Using Tersoff in LAMMPS 22 Jul 2025, we look for the biaxial strain in the (11-20) plane that brings the density of SiGe (wurtzite) to 3.93 g/cm³, within 0.01 g/cm³. Now, runs can be done at -2.4, -1.2, 0, +1.2 and +2.4 %, but not at any other setting.

We start at +1.2 %, which gives 3.86 g/cm³. What we have so far is too low. Physics helps here: stretching a crystal usually lowers its density. Following that, the next setting is -1.2 %, and it gives 4.00 g/cm³. From the last two runs, a straight line suggests about 0.0 %. So 0 % is next, being the nearest we have, and it comes out at 3.93 g/cm³. So we have hit the target of 3.93 g/cm³ within the tolerance, and it took three runs in total.